The aim is to find the biaxial strain in the (100) plane for which Hf2Ta3V3C8 (Pm) has a density of 11.10 g/cm³, with a tolerance of 0.03 g/cm³. Each run is a calculation with PBEsol in SIESTA 5.4.2. Keep in mind that runs exist for 0, +1, +2 and +3 % only.

Starting at 0 %, we obtain 11.25 g/cm³.

We know that stretching a crystal usually lowers its density. With the value too high, the next run uses +1 % and gives 11.09 g/cm³.

Since this is within the tolerance, the search is complete.